In this example, the question is at which biaxial strain in the (10-10) plane the effective hole mass of GaS (R-3m) reaches 0.552 mₑ, within 0.007 mₑ. To answer it, we run calculations with r2SCAN+rVV10 in VASP 6.6.1. For the geometry, the structures were taken as relaxed earlier with HSE06+D3. You cannot pick any value you like here. Runs are possible at -2, -1, 0, +1 and +2 %, and at no other settings.

As a first run, we take 0 %. This gives 0.512 mₑ. The value is too low. To learn which way to move, we need a second point, so we run at −2 % and get 0.455 mₑ. From the last two runs, a linear estimate puts the target at roughly +1.4 %. We take +1 %, the nearest available setting, and obtain 0.550 mₑ. Since this lies within the tolerance, no further runs are needed.